Calculations with r2SCAN+rVV10 in VASP 6.6.1 were run one candidate at a time to find which of 12 crystals of three elements gives an effective hole mass of 2.440 mₑ within 0.060 mₑ. Structural relaxation had been done separately, with PBEsol. The band gap of each candidate was already known from earlier calculations and is listed below.

```
candidate         band gap (eV)
Ag2GeS3 (Cc)              0.672
Tl2IBr (P4/mmm)           1.804
Si3GeO8 (C2)              5.427
AlIn4P5 (R3m)             1.428
InTlTe2 (I4/mcm)          0.481
Si3Ge4Sn3 (Cm)            0.358
MgZn5O6 (C222)            1.509
ScBN2 (Pmn2_1)            1.123
Cd4HgTe5 (R3m)            0.638
WMoO6 (P2_1)              1.562
Zn2GeO3 (Cm)              1.691
Mg4HgTe5 (R3m)            1.134
```

Earlier results for crystals of three elements showed that those with a larger band gap mostly had a larger effective hole mass. This trend was used to choose the next candidate.

The first candidate was Ag2GeS3, with an effective hole mass of 0.376 mₑ.

With the result too low, the search moved to a larger band gap: Tl2IBr (1.804 eV), which gave 0.305 mₑ.

With Tl2IBr, the value moved away from the target even though the band gap suggested otherwise. The search continued with this in mind. Since the value fell short of the target, Si3GeO8 was chosen for its larger band gap of 5.427 eV. The result was 2.422 mₑ.

With 2.422 mₑ, Si3GeO8 was within tolerance, and the search ended after three runs.